Finding the pressure that gives Nb2W2Mo3 (R3m) the wanted volume per atom

We want to find the pressure at which Nb2W2Mo3 (R3m) has a volume per atom of 17.1 Å³, within 0.1 Å³. The runs are done with PET-OMat-S in UPET 0.3.1. Keep in mind that calculations are available only at 0, 5, 10 and 20 GPa, so the answer has to be one of these settings.

We start at 5 GPa and obtain 16.7 Å³.

So far the result is too low. Recall that pressure lowers the volume per atom. Following that, we try 0 GPa next and obtain 17.1 Å³. That is close enough to the target of 17.1 Å³, and the search ends after two runs.